# A chosen density for Al3Sb2N (P3m1), reached by varying the biaxial strain in the (0001) plane

At which biaxial strain in the (0001) plane does the density of Al3Sb2N (P3m1) reach 4.218 g/cm³, within 0.010 g/cm³? Calculations with PBE in CP2K should answer this. Only a fixed set of settings can be run here: -3.6, -2.4, -1.2 and 0 %.

At 0 %, the result is 4.085 g/cm³. So far the result is too low. We know that stretching a crystal usually lowers its density. That points to -1.2 %, which gives 4.153 g/cm³.

A linear estimate from the last two points puts the target near -2.3 %. We run the closest available setting, -2.4 %, and get 4.221 g/cm³. Good enough. The search is finished.

Below is a summary of the runs, in the sequence they were carried out.

```
strain (%)  density (g/cm³)
0                     4.085
-1.2                  4.153
-2.4                  4.221
```